**Finding the share of Cl replaced by Br that gives HfTiN2Cl2 (P2_1/m) the wanted mean nearest-neighbour distance**

This search looks for the share of Cl replaced by Br that brings the mean nearest-neighbour distance of HfTiN2Cl2 (P2_1/m) to 2.233 Å, within 0.003 Å, using SevenNet-0+D3(BJ) in SevenNet. Possible settings: 0, 25, 50, 75 and 100 % only.

Starting at 75 %: 2.223 Å. This falls short, and the right direction is not yet known. A second run at 50 % gives 2.209 Å. Following a straight line through the last two runs, about 93 % should hit the target. At 100 %, the nearest setting available, the result is 2.235 Å. Target reached within the tolerance after three runs, so no further runs are needed.